Calculations with r2SCAN+D3(BJ), performed with GPAW, are used to establish at which pressure the Fermi velocity of ZnPbSeS (P4/mmm) comes to 8.033 ×10⁵ m/s within 0.040 ×10⁵ m/s. All calculations were performed on structures that had been relaxed with r2SCAN beforehand. The settings open to calculation are restricted to 0, 2, 4 and 6 GPa.

A first calculation is made at 0 GPa, giving 7.290 ×10⁵ m/s.

A value that is too low was obtained in the first run, which used the end point of the range of settings. The remaining settings all lie on one side of it, and 4 GPa is taken next. It gives 7.808 ×10⁵ m/s.

A straight line drawn through the last two points meets the target at about 5.7 GPa. The next run is carried out at the nearest available setting, 6 GPa, with the result 8.026 ×10⁵ m/s.

The deviation from the target of 8.033 ×10⁵ m/s is within the tolerance, so the search stops here, after three runs in all.